The minimum direct gap of LaLuAl2O6 (I-42m) should come to 3.80 eV, give or take 0.01 eV. We vary the biaxial strain in the (001) plane and compute the minimum direct gap with PBE in Quantum ESPRESSO. We can only run the calculations at -1.5, -0.75, 0, +0.75 and +1.5 %.

Starting at +1.5 % yields 4.08 eV. After a first run at the end of the range that came out too high, only one direction is left. +0.75 % gives 4.02 eV. A linear estimate from the last two runs points to about -2.00 %. We run the nearest setting, -1.5 %, and get 3.80 eV. The value is close enough. The search ends after three runs.